# Share of Zn replaced by Cd as a control on the mean nearest-neighbour distance of MgZn5O6 (P31m)

At which share of Zn replaced by Cd does the mean nearest-neighbour distance of MgZn5O6 (P31m) come to 1.9725 Å, within 0.0060 Å? Calculations with PBEsol in VASP 6.6.1 are used to answer this. Runs are possible at 0, 20, 60, 80 and 100 % only, so the answer has to be one of these settings.

Starting at 60 %, the calculation gives 2.0219 Å. Since the value is above the target and a single run gives no direction, a second run follows at 100 %, giving 2.1013 Å. From a linear estimate through the last two runs, the target lies near 35 %, so the next run is at 20 %, the closest setting available. It gives 1.9875 Å. Since the value moved toward the target without reaching it, the setting is pushed on to 0 %. The result is 1.9719 Å. That result lies close enough to 1.9725 Å, so no further run is needed. For exactly 1.9725 Å, interpolation between the runs gives about 0.8 %.